Finding a crystal with the wanted work function among films that contain silicon

Out of 10 films that contain silicon, I wanted one whose work function came to 3.57 eV within 0.07 eV. I ran PBE calculations in GPAW, one candidate after another. For each candidate, the mean nearest-neighbour distance from earlier calculations is shown in the table.

| candidate | crystal structure | film | mean nearest-neighbour distance (Å) |
|---|---|---|---|
| TiNbSi2(100) | Immm | 5.4 Å | 2.5864 |
| SrSi(001) | Cmcm | 12.2 Å | 2.8340 |
| BaSi(001) | Cmcm | 6.2 Å | 2.8823 |
| LaCeAl2Si2(010) | Imm2 | 8.5 Å | 2.6766 |
| TaSi2(0001) | P6_222 | 11.0 Å | 2.5980 |
| HfCo2Si2(100) | I4/mmm | 9.3 Å | 2.3532 |
| YSi(100) | Cmcm | 4.3 Å | 2.6581 |
| MnSi(001) | P2_13 | 9.0 Å | 2.3405 |
| WMoSi2Ge2(110) | P4mm | 9.3 Å | 2.5669 |
| Ti2ZnSi(110) | Pmmm | 4.5 Å | 2.6376 |

I relied on a trend seen in earlier results for films that contain silicon: a larger mean nearest-neighbour distance mostly came with a smaller work function. The first candidate was TaSi2(0001), and its work function came out as 4.19 eV. That was too high, so I took a crystal with a larger mean nearest-neighbour distance next: SrSi(001), with a mean nearest-neighbour distance of 2.8340 Å. It gave 2.85 eV. The last two points, on a straight line, pointed to a mean nearest-neighbour distance of about 2.7072 Å. Among the remaining crystals, LaCeAl2Si2(010) with 2.6766 Å was closest. It gave 3.53 eV. The result was within the tolerance, so the search among the crystals ended here after three runs.